At which thickness of a film with (110) faces does the electron affinity of MgCdSe2 (I-42d) come to 3.91 eV, within 0.03 eV? I tried to answer this with r2SCAN calculations in VASP. The atomic positions and cells had been relaxed with PBEsol before I ran these calculations. I could only run the calculations at 4.2, 8.5, 12.7 and 17 Å, so the answer has to come from those settings.

I began with 8.5 Å, which gives 3.77 eV. Since the value is too low and one run cannot show the direction, I added a run at 12.7 Å. It gives 3.90 eV. Since this is within the tolerance, there was no need for another run.